Films that contain vanadium: looking for a suitable density of states near the Fermi level

I looked for one of 11 films that contain vanadium with a density of states near the Fermi level of 0.18 states/eV per atom within 0.04 states/eV per atom, calculating the candidates one by one with PBEsol in VASP. Here are the mean nearest-neighbour distances of the candidates, as known from previous calculations:

| candidate | crystal structure | film | mean nearest-neighbour distance (Å) |
|---|---|---|---|
| VPt2(001) | Immm | 8.4 Å | 2.65 |
| TaVRu2(110) | P4/mmm | 8.3 Å | 2.55 |
| SrCaVO4(001) | – | 13 Å, Ca at the surface | 2.08 |
| HfVO4(100) | Cmmm | 13.1 Å | 1.89 |
| VAu4(110) | I4/m | 4.5 Å | 2.70 |
| VCo2Sn(110) | Heusler | 4.2 Å | 2.34 |
| Ti2VN3(001) | I4/mmm | 6.3 Å | 2.01 |
| VN(11-20) | WC type | 5.4 Å | 1.94 |
| NbVC2(11-20) | P-6m2 | 6.1 Å | 1.92 |
| Ti2V7(111) | – | 8 Å, Ti at the surface | 2.48 |
| V3Mo3S2O10(010) | – | 10 Å, S at the surface | 1.95 |

Earlier results for films that contain vanadium show that those with a larger mean nearest-neighbour distance mostly have a higher density of states near the Fermi level, and I used that to guide the choice.

First up was Ti2V7(111), at 1.52 states/eV per atom.

That is too high, so the next candidate had a smaller mean nearest-neighbour distance: NbVC2(11-20), at 1.92 Å. It gave 0.67 states/eV per atom.

Too high, so I moved to a crystal with a smaller mean nearest-neighbour distance, namely HfVO4(100) (1.89 Å), which gave 0.18 states/eV per atom.

So this is the crystal in question, and the search ended after three runs.